Locating a crystal of specified density among crystals of three elements

This entry seeks a crystal with a density of 4.78 g/cm³, within 0.20 g/cm³, among 11 crystals of three elements. Each candidate is calculated in turn with PET-OMAD-S, using UPET. The following table gives the known mean atomic mass of every candidate.

| candidate | mean atomic mass (u) |
|---|---|
| AlInP2 (R-3m) | 50.9 |
| LiZn2O3 (C2/c) | 30.9 |
| In2AuSn2 (I4mm) | 132.8 |
| Cd2TeSe (I-42d) | 107.8 |
| SiSn2Pb (R3m) | 118.2 |
| Ga7Sb3P4 (R3) | 69.8 |
| KClO3 (R3m) | 24.5 |
| Mg2TiO4 (spinel) | 22.9 |
| Ti3SiS8 (R-3m) | 35.7 |
| ZrTaV4 (I-4m2) | 79.3 |
| La2AsP (P4/mmm) | 95.9 |

For crystals of three elements, earlier calculations indicate that the density is mostly higher where the mean atomic mass is higher. The selection of candidates follows this trend. The search begins with SiSn2Pb, which gives 6.10 g/cm³. The value lies above the target, so La2AsP, whose mean atomic mass of 95.9 u is lower, is calculated next, giving 5.68 g/cm³. Linear estimation from the last two results points to a mean atomic mass near 48.1 u. AlInP2, whose mean atomic mass is 50.9 u, is the closest left, and it gives 4.68 g/cm³. The result falls within the tolerance of the target, so this is the crystal being sought.